Problem: 11 crystals that contain tellurium are candidates for an effective hole mass of 0.40 mₑ, within 0.05 mₑ. We calculate them one by one with r2SCAN in VASP.

Below, band gap for each candidate, taken from earlier calculations.

| candidate | band gap (eV) |
|---|---|
| K2TeBr6 (Fm-3m) | 2.09 |
| Mg3Te2Se (Imm2) | 2.77 |
| TeSeO4 (Ima2) | 3.34 |
| Mg2CdHg3Te6 (C2) | 0.74 |
| Al3InCu2Au2Te8 (C2) | 0.90 |
| Mg2Cd2TeSeS2 (Amm2) | 1.64 |
| Al2CdTe4 (I-4) | 2.18 |
| SrMgTe2 (R-3m) | 2.21 |
| KNaAlGaTe4 (I222) | 1.27 |
| Ga2Te2Se (Cc) | 1.59 |
| Ge6SnPbTe8 (Cm) | 0.64 |

Earlier results for crystals that contain tellurium show band gap and effective hole mass mostly rising together: a larger band gap, a larger effective hole mass. The next candidate is chosen accordingly. The first candidate is Mg2Cd2TeSeS2, with an effective hole mass of 0.47 mₑ. The result is above the target, so we move to a smaller band gap and take Ga2Te2Se, at 1.59 eV. Result: 0.36 mₑ. Its value matches 0.40 mₑ within the tolerance, so this is the crystal looked for.